Mg6Sb3As (R-3m): choosing the pressure to obtain a given volume per atom

At what pressure does the volume per atom of Mg6Sb3As (R-3m) come to 27.002 Å³, within a tolerance of 0.100 Å³? This is settled by calculations at the PBEsol level in SIESTA 5.4.2. Calculations are, however, available only at 0, 1, 2, 3 and 4 GPa, so the answer must be drawn from these settings alone.

The calculation at 0 GPa returns 27.651 Å³. Because pressure lowers the volume per atom, a value that is too high indicates which side of the range to explore. The next run, at 2 GPa, yields 26.536 Å³. Taking the last two results to lie on a straight line gives an estimate of about 1.2 GPa, and the run is made at the nearest available setting, 1 GPa. It gives 27.059 Å³. As this is within the tolerance of the target, the search is complete, having required three runs in all.